We searched 9 crystals that contain magnesium for one with a bulk modulus of 59 GPa, within 5 GPa, calculating the bulk modulus of each candidate in turn with PBE in the unnamed code.

Earlier calculations had given the mean nearest-neighbour distance for every candidate. The values were as follows.

| candidate | structure | mean nearest-neighbour distance (Å) |
|---|---|---|
| Mg3Sn | P6_3/mmc | 3.158 |
| Mg4ZnO5 | R-3m | 2.128 |
| Mg4TeSe3 | R3m | 2.618 |
| Mg2CdHgSe4 | Pmm2 | 2.623 |
| CaMg2AsN | C2/m | 2.255 |
| MgZnSi4O10 | Amm2 | 1.747 |
| MgCoO3 | R-3 | 1.906 |
| Mg6Zn2BN | P4/mmm | 2.360 |
| La2MgZn | P4/mmm | 3.343 |

Earlier results for crystals that contain magnesium showed that those with a larger mean nearest-neighbour distance mostly had a lower bulk modulus, and this guided the choice of candidates.

1. We started with Mg4ZnO5, which gave 152 GPa.
2. With the result too high, we chose Mg2CdHgSe4, whose mean nearest-neighbour distance of 2.623 Å was larger. Its calculation gave 44 GPa.
3. A linear estimate based on the last two results gave a mean nearest-neighbour distance of about 2.554 Å. Mg4TeSe3, with 2.618 Å, came nearest of the candidates left and gave 41 GPa.
4. With Mg4TeSe3, the result moved away from the target although the rule of thumb suggested otherwise, so the mean nearest-neighbour distance was not the only factor at work. The search continued. Because the last result was too low, Mg6Zn2BN, with a smaller mean nearest-neighbour distance of 2.360 Å, was calculated next and gave 57 GPa.

This was the crystal we had been looking for, and the search ended there.